### A hunt through films that contain cobalt for a given net spin moment per atom

The search covers 12 films that contain cobalt. The goal is a net spin moment per atom of 0.98 μB, within 0.09 μB. One by one, candidates get a PBE calculation in VASP 6.6.1.

The density of states near the Fermi level of every candidate is already known from earlier calculations. Here they are.

| candidate | crystal structure | film | DOS within 0.2 eV of the Fermi level (states/eV per atom) |
|---|---|---|---|
| Co3Ag(100) | I4/mmm | 3.7 Å | 1.12 |
| CoNiCu(110) | I4mm | 3.5 Å | 1.13 |
| Co4Rh(10-10) | – | 11 Å, Rh at the surface | 1.03 |
| CoRuSi2(100) | P2_1 | 9.2 Å | 0.50 |
| MnGaCo2(110) | Heusler | 4.0 Å | 1.21 |
| TiAlCo2(110) | P4/mmm | 8.3 Å | 0.52 |
| CoNiPt(010) | Imm2 | 7.3 Å | 1.43 |
| MnFe2Co2(001) | C2/m | 9.1 Å | 1.01 |
| AlCoAg(11-20) | P3m1 | 5.6 Å | 0.87 |
| FeCo3B2(110) | Fmm2 | 7.3 Å | 0.93 |
| MnFe2Co(110) | P4mm | 8.0 Å | 1.26 |
| Co2PdRuSi4(100) | – | 9 Å, Pd at the surface | 0.63 |

Earlier results give a useful hint, at least for films that contain cobalt. The densities of states near the Fermi level and net spin moments per atom mostly move together. So a candidate with a higher density of states near the Fermi level likely has a larger net spin moment per atom. MnFe2Co(110) comes first. It gives 2.23 μB. That is too high. So the next crystal should have a lower density of states near the Fermi level. We pick AlCoAg(11-20), with 0.87 states/eV per atom. It gives 0.46 μB. Draw a straight line through the last two points. It reaches the target at a density of states near the Fermi level of roughly 0.98 states/eV per atom. MnFe2Co2(001), at 1.01 states/eV per atom, is the closest match left. It gives 2.32 μB. A linear estimate puts the ideal density of states near the Fermi level at about 0.91 states/eV per atom. Among those left, FeCo3B2(110) is nearest with 0.93 states/eV per atom. It gives 0.92 μB. This crystal is the one that was sought, and the search stops.